## Dependence of the mean nearest-neighbour distance of Cd4SiGeO8 (P2/m) on biaxial strain in the (010) plane

At which biaxial strain in the (010) plane does the mean nearest-neighbour distance of Cd4SiGeO8 (P2/m) come to 1.996 Å, within 0.001 Å? This is determined from PBEsol calculations carried out in Quantum ESPRESSO. The available runs are restricted to 0, +0.8, +1.6 and +2.4 %, and no intermediate settings can be computed.

The initial run is made at 0 % and yields 1.979 Å. The current value is too low. It is known that stretching a crystal usually moves its atoms apart. The search therefore moves to +1.6 %, which yields 1.996 Å. Since this is within the tolerance, the search terminates here, having required two runs.